Our target is a volume per atom of 14.90 Å³ for TaO2F (P4_2/mmc), within 0.02 Å³, and the setting to vary is the pressure. Each run is a PBE calculation in VASP 6.6.1. The choice is limited, as the calculations can be carried out only at 0, 1.5, 3, 4.5 and 6 GPa.

We begin at 0 GPa, which yields 15.38 Å³. At this point the value is too high. It is well established that pressure lowers the volume per atom, so 1.5 GPa is the sensible next step. It gives 15.25 Å³. A linear estimate from the last two runs points to roughly 5.5 GPa, so the next run is at 6 GPa, the nearest available, giving 14.91 Å³. Close enough to the target of 14.90 Å³, that result ends the search.